The search covers 13 crystals that contain nitrogen and seeks a transverse speed of sound of 3.268 km/s, within 0.080 km/s. Each step is one SevenNet-0 calculation in SevenNet 0.13.0.

For all candidates, the mean atomic mass is already available:

| candidate | structure | mean atomic mass (u) |
|---|---|---|
| CrMoN2 | R-3m | 44 |
| Mg2SiSnN4 | P2_1 | 31 |
| ScAl2N3 | I-4m2 | 23 |
| ZrHf3Ti2N6 | C2/m | 67 |
| Ca3GeN | Pm-3m | 41 |
| Al5AsP2N2 | R3m | 30 |
| Y3Sc2GaN6 | Cm | 43 |
| Ti4NbN5 | Immm | 35 |
| YAlIn2N4 | Cmmm | 50 |
| Ta2WN3 | Amm2 | 98 |
| HfTi2N3 | Immm | 53 |
| ZrHfTaN3 | P3m1 | 82 |
| AlBPN | P3m1 | 21 |

For crystals that contain nitrogen, a higher mean atomic mass has mostly gone with a lower transverse speed of sound in earlier results, and the choice follows this.

The first candidate is AlBPN. Its transverse speed of sound comes out as 3.757 km/s. The value exceeds the target, so the choice moves to a higher mean atomic mass. Ti4NbN5 (35 u) gives 4.524 km/s. Against the rule of thumb, the result for Ti4NbN5 lies further from the target. Mean atomic mass alone does not decide the outcome, and the search goes on. To lower the result, the next crystal has a higher mean atomic mass: ZrHfTaN3, 82 u, giving 2.573 km/s. A straight line through the last two results puts the target at a mean atomic mass of about 65 u. Of those left, ZrHf3Ti2N6 (67 u) is nearest and gives 3.300 km/s. The search is over: this is the crystal sought. Total: four runs.